For Ga3AlN4 (Pmc2_1), I want the strain along [100] under uniaxial stress that puts the uniaxial stress at 8.23 GPa, within 0.80 GPa. The runs use PET-OMAD-S in UPET. I could only run the calculations at -3, -1.5, +1.5 and +3 %.

My first run is at -1.5 % and yields -4.33 GPa. So far the result is too low, and more stretching needs more tensile stress. I therefore tried +3 % next and got 7.83 GPa. That is close enough to the target of 8.23 GPa, and the search ends here.